## Finding a crystal with a chosen electron affinity among sheets that contain sulfur

Among 15 sheets that contain sulfur, which one reaches an electron affinity of 5.04 eV, within 0.08 eV? We calculate the electron affinity with r2SCAN in GPAW 26.7.0, candidate by candidate. Before these calculations, all structures had been relaxed with PBE+D3(BJ).

Earlier calculations give the band gap of each candidate. The table lists these values.

\begin{tabular}{lrr}
\hline
candidate & form & band gap (eV) \\
\hline
ZrS2 & 2 layers & 1.33 \\
PtSnS4 & 2 layers & 1.44 \\
PtSnSe2S2 & single layer & 1.44 \\
MoSeS & 2 layers & 0.95 \\
Hf2TiS6 & 2 layers & 0.76 \\
Ga2SeS & 2 layers & 2.18 \\
MoS2 & single layer & 1.88 \\
WS2 & 3 layers & 1.26 \\
HfS2 & 4 layers & 1.39 \\
NbS2Cl2 & single layer & 1.89 \\
PtS2 & 4 layers & 0.52 \\
Bi2Te2S & single layer & 1.25 \\
TiSnS4 & 3 layers & 0.19 \\
As2S3 & 2 layers & 2.22 \\
Hf3Te2SeS3 & 2 layers & 0.29 \\
\hline
\end{tabular}

For sheets that contain sulfur, band gap and electron affinity tend to move in opposite directions. A larger band gap mostly means a smaller electron affinity. This trend steers the search.

Starting with MoS2, we obtain 4.26 eV. The last result is too low. So the next candidate has a smaller band gap: WS2, at 1.26 eV. It gives 4.05 eV. This goes against the rule of thumb: WS2 lies further from the target. The band gap alone does not decide the outcome. We go on. We are below the target. We pick a crystal with a smaller band gap. That is PtS2, with 0.52 eV, and it gives 4.99 eV. This is the crystal we wanted. No further candidates are needed.